At which biaxial strain in the (001) plane does the volume per atom of GeSnSb4Te8 (Cm) reach 31.221 Å³, within 0.100 Å³? Calculations with PBEsol in VASP answer the question. Calculations are available only at -2.4, -1.2, 0, +1.2 and +2.4 %.

The search begins at 0 %, which gives 32.197 Å³.

The value found up to this point is too high. Stretching a crystal usually gives it more volume, so the search moves to -1.2 %, where the result is 31.696 Å³.

On a straight line through the last two runs, the target falls at roughly -2.3 %. The next run is therefore at -2.4 %, which gives 31.235 Å³.

The target is reached within the tolerance, and the search finishes here.

For reference, the runs are summarized below in the order in which they were performed.

| strain (%) | volume per atom (Å³) |
|---|---|
| 0 | 32.197 |
| -1.2 | 31.696 |
| -2.4 | 31.235 |